Goal: the biaxial strain in the (001) plane where NbVRu2N4 (Cm)'s volume per atom comes to 10.28 Å³, within 0.02 Å³. Calculations are done with PBE in the unnamed plane-wave code. The available settings are -1.2, 0, +1.2 and +2.4 %, and no others.

First run: +1.2 %. Result: 10.15 Å³. The result is too low. Recall that stretching a crystal usually gives it more volume. We therefore try +2.4 % and get 10.29 Å³. This is within the tolerance of the target value. We stop here after two runs. Between the runs, the value would be exactly 10.28 Å³ at about +2.31 %.